We sought the biaxial strain in the (001) plane at which the band gap of W2Mo2Se7S (Pm) reaches 0.58 eV, within 0.02 eV. The band gap was calculated with LDA in VASP 6.6.1. We took the structures from earlier relaxations with r2SCAN+D3(BJ). Only 0, +1.5, +3 and +4.5 % are available as settings for the runs.

The run at 0 % gives 0.82 eV. The first run, at one end of the range of settings, gave a value above the target. All remaining settings lay on one side of it. We therefore ran +3 % next, which gave 0.57 eV. The search stops here, since the result matches 0.58 eV within the tolerance.